## Which of the crystals that contain silver meets a target minimum direct gap?

This study searches 13 crystals that contain silver for a minimum direct gap of 0.6 eV within 0.1 eV. Each candidate is evaluated in turn with LDA as implemented in GPAW 26.7.0. Structural relaxation was carried out beforehand at the PBE+D3(BJ) level.

The candidates and their known values of the mean atomic mass are given in the following table.

| candidate | structure | mean atomic mass (u) |
|---|---|---|
| AgSbBr4 | P2/m | 91.5 |
| ScAgBr4 | P2/m | 78.7 |
| AgAuI2 | P3m1 | 139.7 |
| AgSbO2 | P4mm | 65.4 |
| AgPH2O2 | C2/m | 28.8 |
| AgSbP2Se6 | C2 | 76.5 |
| Ag4I3Cl | P3m1 | 106.0 |
| AgBiP2Se6 | R-3 | 85.3 |
| LuAgH2F2 | R3m | 53.8 |
| LaAgTeSe | R3m | 113.3 |
| LiAgAu2Br8 | P-1 | 95.7 |
| AgSbBr2F2 | Pmn2_1 | 71.2 |
| GaAgBr4 | C2/m | 82.9 |

In the case of crystals that contain silver, earlier work shows that a higher mean atomic mass is largely associated with a smaller minimum direct gap, and the search is steered accordingly.

The search starts with LaAgTeSe, yielding 1.6 eV.

With the value too high, a higher mean atomic mass is sought, and AgAuI2 (139.7 u) is selected. It returns 0.6 eV.

The result agrees with 0.6 eV within the tolerance, so this crystal is the one sought.